### Tuning the volume per atom of PtTe2 (CdI2 type) by biaxial strain in the (10-10) plane

At which biaxial strain in the (10-10) plane does PtTe2 (CdI2 type) have a volume per atom of 25.933 Å³, to within 0.020 Å³? We address this with MACE-MPA-0 calculations in MACE. Calculations could be carried out at -1.5, -1, -0.5 and 0 % and at no other settings.

The starting point is -1.5 %. It gives 25.610 Å³. The result so far is too low. It is known that stretching a crystal usually gives it more volume. The next run therefore uses -0.5 %. It gives 25.938 Å³. The tolerance is met, and the search stops after two runs. The exact target of 25.933 Å³ would lie at roughly -0.515 %, by interpolation between the runs.